Which biaxial strain in the (100) plane gives SiO2 (Ama2) a density of 2.175 g/cm³, within 0.008 g/cm³? Calculations with MACE-MPA-0, carried out in MACE 0.3.16, settle this. The accessible settings are limited to -2, -1, 0, +1 and +2 %.

Starting at 0 %, the calculation returns 2.091 g/cm³. The value so far is too low. It is known that stretching a crystal usually lowers its density. The next run therefore uses -1 %, which gives 2.131 g/cm³. The last two runs define a straight line that meets the target at roughly -2.1 %. The setting -2 % lies closest to this. It gives 2.170 g/cm³. This result is within the tolerance. No further run is needed.